## Adjusting biaxial strain in the (0001) plane to obtain a given mean nearest-neighbour distance for PdPt (R-3m)

The question taken up next concerns PdPt (R-3m): which biaxial strain in the (0001) plane gives it a mean nearest-neighbour distance of 2.73 Å, to within 0.01 Å? It is settled by calculations with PBE in CP2K 2026.2. Calculations are available at -3, -2, -1 and 0 % and at no other settings.

The first run, at -3 %, gives 2.71 Å. It is known that stretching a crystal usually moves its atoms apart. Given a value that is too low, the search turns to -2 %, where the result is 2.73 Å. That is close enough to the target of 2.73 Å, so no further run is needed.